**Screening of crystals of two elements for a target minimum direct gap**

I wanted to find out which of 8 crystals of two elements had a minimum direct gap of 1.59 eV, within 0.20 eV. The candidates were calculated one at a time with LDA+SOC in Elk. Before these calculations, all structures had been relaxed with PBE.

The table below gives the mean atomic mass of every candidate, which was known before the search.

```
candidate    structure  mean atomic mass (u)
GeTe         rock salt                   100
GaN        zinc blende                    42
SiGe       zinc blende                    50
ScN        zinc blende                    29
TiGe       zinc blende                    60
PbTe         rock salt                   167
BN         zinc blende                    12
AlN        zinc blende                    20
```

For crystals of two elements, earlier results had shown that a higher mean atomic mass mostly went with a smaller minimum direct gap. The next candidate was chosen with this in mind.

1. The search began with ScN. Its minimum direct gap came out as 2.29 eV.
2. Because the result was too high, the search turned to a higher mean atomic mass. GaN, with a mean atomic mass of 42 u, gave 1.54 eV.

This identified the crystal that had been sought, so no more candidates were checked.